Among 11 crystals that contain aluminium, one with a band gap of 2.57 eV, within 0.10 eV, is sought. Calculations use PBE in GPAW 26.7.0, one candidate per run. Structural relaxation was done separately, with PBEsol, before these runs.

Known mean atomic mass for all candidates is listed below.

| candidate | structure | mean atomic mass (u) |
|---|---|---|
| YAlO3 | R-3c | 33 |
| ScAlN2 | P-4m2 | 25 |
| Al3Ga2As5 | Imm2 | 60 |
| Sc2AlBN4 | P3m1 | 23 |
| SrAlPt | P-6m2 | 103 |
| Al2GaP3 | Cc | 36 |
| Al2CoNi | Pmn2_1 | 43 |
| Al3CoCu | P3m1 | 41 |
| Al2CuAg2Ir | P-4m2 | 88 |
| Al2InN3 | Cmc2_1 | 35 |
| Al2CoNi | Pmma | 43 |

Earlier results for crystals that contain aluminium mostly pair a higher mean atomic mass with a smaller band gap. The next candidate is chosen on that basis.

Starting with Al2GaP3, the calculated band gap is 1.61 eV. ScAlN2 follows, chosen for its lower mean atomic mass of 25 u. Result: 2.12 eV. The value is too low. Sc2AlBN4, whose mean atomic mass is lower at 23 u, gives 2.61 eV. The result lies within the tolerance, so the search stops at this crystal.